Among 16 crystals that contain titanium, the workflow seeks one with a formation energy within 0.100 eV/atom of -3.069 eV/atom, calculating the formation energy with r2SCAN in the unnamed code for one candidate at a time. From earlier calculations, the candidates have the following values of volume per atom:

```
candidate   structure  volume per atom (Å³)
Ti2HgC2          P4mm                16.939
Ti2Pb3O7       I4/mmm                13.301
TiZnCS            R3m                16.530
HfTiV2Si8          Cm                14.050
Ti2RuMo        P4/mmm                15.040
Ti2NbVN4         Cmmm                 9.592
LaLuTi2O6       I-42m                11.660
TiNbC2          P-3m1                11.321
TiAlCu2          P4mm                13.574
Ba2Ti3PbO9      P-3m1                12.557
HfTi2C2N        P-3m1                10.702
HfTiW2O8         P2/m                11.460
ZrTiTa2W2        Pmna                17.984
TiNb3O8          Cmmm                11.460
MgTi2PbO6        Pmm2                12.885
TiMo8          I4/mmm                15.636
```

Within crystals that contain titanium, candidates with a larger volume per atom have mostly shown a higher formation energy in earlier results, which directs the selection. Run 1: LaLuTi2O6, giving -3.392 eV/atom. Next, with a larger volume per atom: Ba2Ti3PbO9 (12.557 Å³), giving -3.108 eV/atom. The crystal therefore meets the target -3.069 eV/atom, which completes the search.